**Looking through crystals of three elements to match a required minimum direct gap**

I wanted to find out which of 10 crystals of three elements had a minimum direct gap of 4.28 eV, within 0.20 eV. The candidates were calculated one at a time with HSEsol in the unnamed plane-wave code. All crystals had first been relaxed with PBE, and these structures were then used for the calculations. The table below gives the mean atomic mass of every candidate, which was known before the search.

| candidate | structure | mean atomic mass (u) |
|---|---|---|
| Li7NbO6 | R3 | 16.96 |
| NiSbO3 | R3 | 45.69 |
| LaAgO2 | P6_3/mmc | 69.69 |
| NaNbO3 | R3c | 32.78 |
| InBiO2 | P4mm | 88.95 |
| Zr2HfO6 | P-3m1 | 50.77 |
| FeSbO3 | R3c | 45.12 |
| YScO3 | R32 | 36.37 |
| In2HgS4 | P-42m | 79.78 |
| Na4LiF5 | I4/mmm | 19.39 |

For crystals of three elements, earlier results had shown that a higher mean atomic mass mostly went with a smaller minimum direct gap. The next candidate was chosen with this in mind.

First, NiSbO3 was calculated, giving a minimum direct gap of 2.85 eV.

To bring the value up, a candidate with a lower mean atomic mass was needed. The choice was NaNbO3, at 32.78 u, and its result was 4.15 eV.

This was the crystal that was being looked for, so the search ended.